Searching crystals of space group P3m1 for a target minimum direct gap

The aim is to find, among 10 crystals of space group P3m1, one with a minimum direct gap of 1.51 eV to within 0.20 eV. I compute the minimum direct gap for one candidate at a time using AM05 in SIESTA. Earlier calculations give the volume per atom for each candidate, as summarised below.

\begin{tabular}{lr}
\hline
candidate & volume per atom (Å³) \\
\hline
Zn2CdS3 & 21.552 \\
RbTlSnF6 & 17.932 \\
Zn4Se3S & 22.286 \\
Ga3InAsP3 & 22.448 \\
Si3GeO8 & 18.409 \\
ZnCdSe2 & 25.904 \\
CsTlSnF6 & 20.598 \\
Zn5Hg3S8 & 21.901 \\
KTlSnF6 & 17.047 \\
Zn4SeS3 & 20.541 \\
\hline
\end{tabular}

Among crystals of space group P3m1, a larger volume per atom has mostly gone with a smaller minimum direct gap in earlier results, and I rely on this to choose among the candidates.

I start with ZnCdSe2, whose minimum direct gap comes out as 0.86 eV.

The value lies below the target, so I select Ga3InAsP3, with a smaller volume per atom of 22.448 Å³. I find 0.75 eV.

The result for Ga3InAsP3 moved away from the target, against the rule of thumb, so the volume per atom is not all that matters. Since the value is too low, the next candidate should have a smaller volume per atom. I take Zn2CdS3 (21.552 Å³), which yields 1.63 eV.

This crystal is the one sought, as its value is close enough to 1.51 eV to meet the tolerance.